### Search over biaxial strain in the (010) plane for a target volume per atom of Zn4S3O (Cm)

The aim was to find the biaxial strain in the (010) plane at which the volume per atom of Zn4S3O (Cm) reached 17.66 Å³, within 0.04 Å³. This was answered with PBEsol calculations in GPAW. The set of settings was fixed in advance at -2.4, -1.2, 0, +1.2 and +2.4 %, so runs could be made at these values only.

The run at 0 % came first and gave 17.18 Å³.

The next setting, +1.2 %, was chosen on the side indicated by the fact that stretching a crystal usually gives it more volume, as the value so far was too low. It gave 17.41 Å³.

A linear estimate from the last two runs put the target at about +2.5 %. The run was made at +2.4 %, the nearest available, and gave 17.66 Å³.

This was close enough to 17.66 Å³, and the search was closed after three runs.